The task is to find, among 13 crystals of space group R3, one whose formation energy is -0.929 eV/atom to within 0.060 eV/atom. Each candidate is calculated in turn with rev-vdW-DF2 in VASP.

For each candidate, the volume per atom is known from previous calculations. We list these values first.

```
candidate   volume per atom (Å³)
VP2S6                       20.7
MnSnCl6                     25.3
MnGeCl6                     23.6
CrCoBr3Cl3                  23.0
SnBiPS6                     21.9
Ge3SnO6                     14.7
Mo2GePbTe6                  29.8
CrFeI3Br3                   30.3
CrRuBr3Cl3                  23.8
NiSnI6                      35.3
NiSnCl6                     23.7
MgGeSn2O6                   12.4
Cr2Cl3F3                    17.4
```

For crystals of space group R3, earlier results give a useful rule: the volume per atom and the formation energy mostly rise together, so a larger volume per atom points to a higher formation energy. We let this guide the search. We start with Cr2Cl3F3. Its formation energy is -1.899 eV/atom. The result is below the target, so the next candidate should have a larger volume per atom. We take Mo2GePbTe6, whose volume per atom is 29.8 Å³, and get 0.043 eV/atom. Drawing a straight line through the two latest results, we expect the target at a volume per atom of about 23.6 Å³. We take MnGeCl6, at 23.6 Å³, and obtain -1.009 eV/atom. From the last two results, a straight line suggests a volume per atom of roughly 24.1 Å³. Among the candidates still open, CrRuBr3Cl3 is closest with 23.8 Å³. It gives -0.859 eV/atom. That is too high, so we turn to a crystal with a smaller volume per atom: NiSnCl6, with 23.7 Å³. It gives -0.969 eV/atom. This crystal meets the target of -0.929 eV/atom within the tolerance, so it is the one we were looking for. The search took five runs.